# La2ZnNiO6 (R-3): volume per atom against strain along [0001] under uniaxial stress

This section determines, by LDA calculations in CP2K, the strain along [0001] under uniaxial stress that brings the volume per atom of La2ZnNiO6 (R-3) to 11.03 Å³ within 0.01 Å³. Calculations are available only at the following settings: -1.5, 0, +1.5 and +3 %.

At 0 % the calculation yields 11.09 Å³. The setting -1.5 % is chosen next, since the value so far is too high and stretching a crystal usually gives it more volume. The calculation at -1.5 % gives 11.03 Å³. The result lies within the tolerance, so the search ends here.